This search looks for the strain along [001] under uniaxial stress at which the mean nearest-neighbour distance of W5Mo2C7 (Cm) equals 2.190 Å, to within 0.001 Å. All runs are done with PBE in the unnamed plane-wave code. The available settings are 0, +1.2, +2.4 and +3.6 %, and no others can be run.

The first setting is +1.2 %, and it gives 2.199 Å. This is above the target, and one run cannot tell which way to move. A second run at +3.6 % gives 2.189 Å. That meets the target within the tolerance, so the search finishes with two runs. By interpolation, the setting for exactly 2.190 Å is about +3.36 %.